Adjusting biaxial strain in the (100) plane to set the band gap of Li2TaNbO6 (C2)

The question was at which biaxial strain in the (100) plane the band gap of Li2TaNbO6 (C2) reached 3.600 eV, within 0.004 eV. It was answered with LDA calculations in SIESTA. The geometries used here came from an earlier relaxation with r2SCAN. Runs were available for -1, 0, +1 and +2 %, and only for these.

At 0 %, the starting point, the result was 3.647 eV. The first value exceeded the target, and a second run at −1 % was needed to find the direction. It gave 3.601 eV. Since this met the target within the tolerance, the search was complete after two runs.